# A crystal of the required effective electron mass among crystals that contain indium

The target was an effective electron mass of 0.30 mₑ, with a tolerance of 0.02 mₑ, and the candidates were 11 crystals that contain indium. Each run used PBEsol in the unnamed plane-wave code and covered a single candidate. The band gap of each candidate was already known from earlier calculations and is listed below.

```
candidate      structure  band gap (eV)
Sc2AlGa4InO12         P1            2.7
GaInCdTe4            I-4            0.9
AlIn3N4               Pm            0.4
Sc3AlIn2N6          P31m            1.6
Al2GaIn3As4P2         P1            0.7
AlGaIn4P6             Cm            1.0
In2Ge3O6          I4/mmm            0.8
Al4InN5             R-3m            2.9
ScGa2InO6             P1            2.2
InAlN2             P-3m1            1.1
Sc4Ga3InN8          P2/m            0.8
```

Earlier data on crystals that contain indium showed a larger band gap mostly paired with a larger effective electron mass. The next candidate was chosen with this in mind.

The first candidate was AlGaIn4P6, whose effective electron mass came out as 0.09 mₑ.

The value lay below the target, so the search moved to a larger band gap. For ScGa2InO6, with 2.2 eV, the calculation gave 0.29 mₑ.

The value was close enough to 0.30 mₑ, and the search stopped with this crystal.